## Adjustment of biaxial strain in the (001) plane toward a set density for AlRu (CsCl type)

This search sought the biaxial strain in the (001) plane giving AlRu (CsCl type) a density of 7.80 g/cm³, within 0.03 g/cm³. All runs used PBEsol with VASP. Runs were possible only at -3, -1.5, 0, +1.5 and +3 %.

The search started at 0 %, which gave 8.07 g/cm³. The value so far was too high. Since stretching a crystal usually lowers its density, the next run used +1.5 %, which gave 7.94 g/cm³. A straight line through the two latest runs gave about +3.1 % for the target, so the next run was at +3 %, the closest available. It gave 7.80 g/cm³. This was close enough to 7.80 g/cm³ to end the search. In total it took three runs.